### Screening of crystals of space group C2/m that contain silicon for formation energy

Calculations with SevenNet-l3i5 in SevenNet are used to search 10 crystals of space group C2/m that contain silicon for a formation energy of -0.74 eV/atom, within 0.10 eV/atom. One candidate is calculated at a time. Known values of the mean atomic mass for the candidates are as follows.

| candidate | mean atomic mass (u) |
|---|---|
| SiGe3 | 61.49 |
| CaZrCo4Si4 | 47.94 |
| Zn2Si2GeO8 | 29.81 |
| NbW3Si6Ge2 | 79.85 |
| Zr2SiGeO8 | 34.26 |
| HfSi3O8 | 32.56 |
| CoW3Si6Ge2 | 77.02 |
| Ga2Si2O7 | 27.96 |
| SiGe | 50.36 |
| CdSiO3 | 37.70 |

Within crystals of space group C2/m that contain silicon, earlier results show a higher formation energy for most of those with a higher mean atomic mass. This serves as a guide in choosing among the candidates.

1. Starting with CdSiO3, the calculation yields a formation energy of -1.87 eV/atom.
2. To raise the result, the next crystal has a higher mean atomic mass: SiGe3, at 61.49 u. Its calculation gives 0.01 eV/atom.
3. From a straight line through the previous two results, the target should lie at a mean atomic mass of about 52.00 u. The nearest remaining crystal, SiGe at 50.36 u, gives 0.00 eV/atom.
4. Since the result exceeds the target, the next candidate should have a lower mean atomic mass. This is CaZrCo4Si4 (47.94 u), which gives -0.73 eV/atom.

This crystal meets the target of -0.74 eV/atom within the tolerance and is the one sought.